## Finding among crystals of space group C2 that contain oxygen a crystal with a given Young's modulus

The aim is to find, among 12 crystals of space group C2 that contain oxygen, a crystal with a Young's modulus of 21 GPa, accepted within 4 GPa. Each candidate is calculated separately with PET-OMat-S, using UPET.

The following table gives the volume per atom of the candidates, as obtained in earlier calculations.

\begin{tabular}{lr}
\hline
candidate & volume per atom (Å³) \\
\hline
SiO2 & 17.505 \\
V2MnCdO7 & 14.157 \\
Si3GeO8 & 15.324 \\
HfV2O6 & 20.233 \\
Li2AlInW4O16 & 11.386 \\
V2FeAuO7 & 13.554 \\
Li8V2SbAsO12 & 9.381 \\
HfAg2WO6 & 16.879 \\
HfSiGe2O8 & 17.927 \\
Zr2HfO6 & 25.318 \\
Nb2ZnCdO7 & 15.167 \\
WSiGe2O8 & 17.329 \\
\hline
\end{tabular}

For crystals of space group C2 that contain oxygen, earlier results indicate that the Young's modulus is mostly lower where the volume per atom is larger. The search uses this to decide which candidate to try.

The first calculation is for Li2AlInW4O16. Its Young's modulus comes out as 157 GPa. To bring the value down, the next candidate should have a larger volume per atom. The choice is HfV2O6, at 20.233 Å³, which gives 19 GPa. With this result inside the tolerance, the crystal is identified, and the workflow stops after two runs.